Here we search among crystals. There are 11 crystals of space group C2/m to choose from. We want a maximum zone-centre phonon frequency without LO shift of 751 cm⁻¹ (within 30 cm⁻¹). Each calculation uses SevenNet with SevenNet-0 and covers one candidate. The table below lists the mean nearest-neighbour distance for each candidate. These values come from earlier calculations.

| candidate | mean nearest-neighbour distance (Å) |
|---|---|
| CoW7 | 2.66 |
| ZrSi2GeO8 | 1.84 |
| Al4SiO8 | 1.78 |
| Na4CuAuP2 | 2.64 |
| La2AlGaO6 | 2.03 |
| Cu5Pt | 2.54 |
| CoCuAu2 | 2.68 |
| Sr4TaRhO8 | 2.14 |
| Ca2LuRuO6 | 2.07 |
| InBiOF5 | 2.17 |
| Mg4Te2SeS | 2.78 |

Among crystals of space group C2/m, a larger mean nearest-neighbour distance mostly goes with a lower maximum zone-centre phonon frequency without LO shift. This guides our choice. Our first calculation is for Mg4Te2SeS. It gives 253 cm⁻¹. With the result below the target, the search moved to Sr4TaRhO8, whose mean nearest-neighbour distance is smaller at 2.14 Å, and obtained 746 cm⁻¹. So this is the crystal that matches the target of 751 cm⁻¹. The search ends.